For AlGaCdS4 (P2), the aim is a volume per atom of 23.55 Å³ within 0.01 Å³, reached by varying the strain along [100] under uniaxial stress. The runs use PBE in VASP 6.6.1. Runs can be carried out at -1, 0, +1 and +2 %, and at no other setting.

At 0 %, the initial run gives 23.40 Å³. Physical reasoning fixes the next step. The present value is too low, and stretching a crystal usually gives it more volume, so the search continues with +1 %, giving 23.47 Å³. A straight line through the last two runs reaches the target at about +2.1 %. The nearest available setting is +2 %, which gives 23.56 Å³. The result therefore matches the target of 23.55 Å³ within the tolerance, and no further runs are needed.